**Searching crystals that contain bismuth for a given minimum optical phonon frequency**

To find which of 13 crystals that contain bismuth reaches a minimum optical phonon frequency of 68.7 cm⁻¹ (within 2.0 cm⁻¹), I ran PET-OMat-S in UPET 0.3.1 on one candidate after another.

For each candidate, the bulk modulus is known from earlier calculations and is shown below.

<table>
<tr><th>candidate</th><th>structure</th><th>bulk modulus (GPa)</th></tr>
<tr><td>GaCu6Bi</td><td>P-6m2</td><td>99</td></tr>
<tr><td>GaNi6Bi</td><td>Pmm2</td><td>157</td></tr>
<tr><td>InFeBi2O6</td><td>R3</td><td>99</td></tr>
<tr><td>FeMoBiP</td><td>Pm</td><td>98</td></tr>
<tr><td>Ga2InBi3</td><td>I-4m2</td><td>33</td></tr>
<tr><td>HfPdBi</td><td>I4mm</td><td>86</td></tr>
<tr><td>K2Mg2BiSb</td><td>P4mm</td><td>20</td></tr>
<tr><td>NiCuSnBi</td><td>Pmm2</td><td>80</td></tr>
<tr><td>Sr3BiP</td><td>P-6m2</td><td>25</td></tr>
<tr><td>Sc2TiBiO6</td><td>R3</td><td>131</td></tr>
<tr><td>Bi3As</td><td>Cm</td><td>38</td></tr>
<tr><td>Ga5BiSb4</td><td>Cm</td><td>41</td></tr>
<tr><td>ScRuBi2O6</td><td>R3</td><td>114</td></tr>
</table>

For crystals that contain bismuth, earlier results show that those with a higher bulk modulus mostly have a higher minimum optical phonon frequency, so I used that to guide the choice.

For Sr3BiP, my first candidate, the minimum optical phonon frequency is 41.0 cm⁻¹.

To bring the value up, NiCuSnBi is chosen for its higher bulk modulus (80 GPa). Result: 50.5 cm⁻¹.

The value is too low, so ScRuBi2O6 is tried next for its higher bulk modulus of 114 GPa. It gives 75.3 cm⁻¹.

Since the value is too high, the next choice is InFeBi2O6, whose bulk modulus is lower at 99 GPa. The result is 82.6 cm⁻¹.

That result for InFeBi2O6 goes against the trend, so the bulk modulus alone doesn't decide it. I continued from this point. With the value too high, the next candidate is HfPdBi, with a lower bulk modulus (86 GPa). It yields 47.5 cm⁻¹.

Fitting a straight line to the last two results, the target should be at a bulk modulus of roughly 94 GPa. The closest remaining candidate is FeMoBiP (98 GPa), which gives 68.2 cm⁻¹.

So this crystal is the answer, after six runs.